Finding a target minimum direct gap among crystals of three elements

Candidates come from a set of 13 crystals of three elements, and PBEsol calculations in VASP give the minimum direct gap of each in turn until one reaches 2.934 eV, within 0.100 eV.

Earlier calculations give the formation energy of each candidate, as listed below.

| candidate | formation energy (eV/atom) |
|---|---|
| TaRuBi (half-Heusler) | 0.01 |
| Al2InAs3 (I-4m2) | −0.34 |
| YTaS4 (P2/c) | −1.40 |
| HfTiO4 (P2/c) | −3.39 |
| ZnSiO3 (Amm2) | −2.24 |
| Ta3VO10 (P4mm) | −2.59 |
| Cd4Te3Se (Cm) | −0.41 |
| Si3GeO8 (Immm) | −2.55 |
| MgCd2Te3 (I-4m2) | −0.52 |
| K3IO (Pm-3m) | −1.34 |
| Si3Ge2C3 (Fmm2) | 0.29 |
| AlGa4As5 (R3m) | −0.34 |
| Al5InP6 (Pmm2) | −0.51 |

For crystals of three elements, earlier results indicate that the formation energy and the minimum direct gap mostly move in opposite directions. The search therefore picks candidates by their formation energy. A calculation on Cd4Te3Se opens the search and returns 0.420 eV. The result lies below the target. We move to a lower formation energy and take HfTiO4 (−3.39 eV/atom), which yields 2.894 eV. This meets the target of 2.934 eV, and the search stops after two runs.